Searching crystals of three elements for a target Debye temperature

The candidates are 14 crystals of three elements, and the target is a Debye temperature of 191.2 K, within 20.0 K. Calculations with PET-OMat-S in UPET 0.3.1 treat them one at a time.

Known values of mean atomic mass for the candidates are as follows.

<table>
<tr><th>candidate</th><th>mean atomic mass (u)</th></tr>
<tr><td>LaMnPb2 (I4/mmm)</td><td>152</td></tr>
<tr><td>NbSi3C4 (P3m1)</td><td>28</td></tr>
<tr><td>ScAl5N6 (P-4m2)</td><td>22</td></tr>
<tr><td>NbCr4C5 (R-3m)</td><td>36</td></tr>
<tr><td>NiPdSi2 (Pmmn)</td><td>55</td></tr>
<tr><td>Co2Ni2Pd (R-3m)</td><td>68</td></tr>
<tr><td>HfNbO4 (P-4m2)</td><td>56</td></tr>
<tr><td>Cu4AgRh (Cm)</td><td>77</td></tr>
<tr><td>HfAlCu (half-Heusler)</td><td>90</td></tr>
<tr><td>KNiO2 (I-42d)</td><td>32</td></tr>
<tr><td>CoPdGe2 (Pmc2_1)</td><td>78</td></tr>
<tr><td>Ni3Ru2Si10 (Immm)</td><td>44</td></tr>
<tr><td>TaAlRu2 (Heusler)</td><td>103</td></tr>
<tr><td>MnFe2Ni (P4mm)</td><td>56</td></tr>
</table>

For crystals of three elements, earlier results link a higher mean atomic mass with a lower Debye temperature in most cases, which indicates where to look next.

The first candidate is NbCr4C5, with a Debye temperature of 729.5 K.

The next candidate, TaAlRu2, has a higher mean atomic mass of 103 u, chosen because the last result was too high. Its result is 438.9 K.

Since the result exceeds the target, the next choice is LaMnPb2, whose mean atomic mass of 152 u is higher. It yields 178.6 K.

This crystal is the one sought, which ends the search after three runs.